Calculations with r2SCAN in VASP determine the strain along [11-20] under uniaxial stress at which Sc4InN5 (R-3m) has a density of 5.145 g/cm³, to within 0.005 g/cm³. The available settings are limited to -1.5, -0.75, 0, +0.75 and +1.5 %.

Starting at 0 %, the calculation gives 5.170 g/cm³. Stretching a crystal usually lowers its density. With the value too high, the next run uses +1.5 % and gives 5.125 g/cm³.

The last two runs, joined by a straight line, put the target near +0.83 %. The run at +0.75 %, the closest setting available, gives 5.148 g/cm³. The result lies within tolerance. Total: three runs.